The aim is a crystal with a longitudinal speed of sound of 6.487 km/s, within 0.090 km/s, chosen from 10 crystals that contain magnesium. Candidates are calculated one by one with EAM in LAMMPS.

I already know the mean atomic mass of all candidates. Here it is:

```
candidate    structure  mean atomic mass (u)
MgAl7            P-6m2                  26.6
Mg3Ag13           P4mm                  92.2
Mg2Ag5            C2/m                  84.0
MgPd2Pt5        I4/mmm                 151.6
MgZr2Ti         P4/mmm                  63.7
Mg7Ti            Fm-3m                  27.3
MgAg2      cubic Laves                  80.0
MgAu3       Cu3Au type                 153.8
MgAg3       Cu3Au type                  87.0
MgZr3       Cu3Au type                  74.5
```

Earlier results for crystals that contain magnesium show that those with a higher mean atomic mass mostly have a lower longitudinal speed of sound. I use this to guide my choice. Starting with MgAg2, I get 4.113 km/s. The value falls short, so I look for a lower mean atomic mass and pick MgAl7, at 26.6 u. Its result is 6.474 km/s. That is within the tolerance, so this is the crystal I was looking for.